Calculations with r2SCAN in the unnamed code were used to find the biaxial strain in the (001) plane at which the mean nearest-neighbour distance of RuB2 (Pmmn) came to 1.9716 Å, to within 0.0030 Å. Runs were available for 0, +0.8, +1.6 and +2.4 %, and only for these.

The run at 0 % came first and yielded 1.9344 Å. The value so far was too low. Because stretching a crystal usually moves its atoms apart, the next run used +0.8 %, which gave 1.9480 Å. From the last two runs, a linear estimate placed the target near +2.19 %. Since +2.4 % was the closest available setting, it was used, giving 1.9776 Å. The runs at +0.8 % and +2.4 % fell on opposite sides of the target. A run at +1.6 %, in between, gave 1.9624 Å. Neither +1.6 % nor +2.4 % gave a result within the tolerance, although the target of 1.9716 Å lay between their results and no available setting lay between them. The closest result was 1.9776 Å, for +2.4 %. A straight line between the two results reached the target at about +2.08 %.